## Screening crystals of three elements by effective electron mass

Among 8 crystals of three elements, we seek one whose effective electron mass is 0.9 mₑ, to within 0.1 mₑ. Runs in the unnamed plane-wave code with PBEsol give the effective electron mass candidate by candidate. The band gap of each candidate is known from earlier calculations and appears below.

| candidate | band gap (eV) |
|---|---|
| Cs5RbCl6 (P-3m1) | 4.904 |
| MgTiO3 (R3c) | 3.474 |
| Cs2PtCl6 (Fm-3m) | 1.951 |
| Zn5CdTe6 (P31m) | 1.109 |
| CuAg3Br4 (P-43m) | 0.475 |
| In2Se2S (P1) | 1.092 |
| SrZnF4 (Cmc2_1) | 4.358 |
| Na5AgTe3 (P-62m) | 0.670 |

For crystals of three elements, earlier results link a larger band gap to a larger effective electron mass in most cases. The search uses this to pick candidates.

The search begins with CuAg3Br4, whose effective electron mass is 0.1 mₑ.

The value is too low. Next comes MgTiO3, with a larger band gap of 3.474 eV, and it gives 1.8 mₑ.

A straight line through the last two results puts the target at a band gap of about 1.886 eV. Of the remaining candidates, Cs2PtCl6 comes closest (1.951 eV) and gives 0.8 mₑ.

With 0.8 mₑ, Cs2PtCl6 lies close enough to 0.9 mₑ. The search ends after three runs.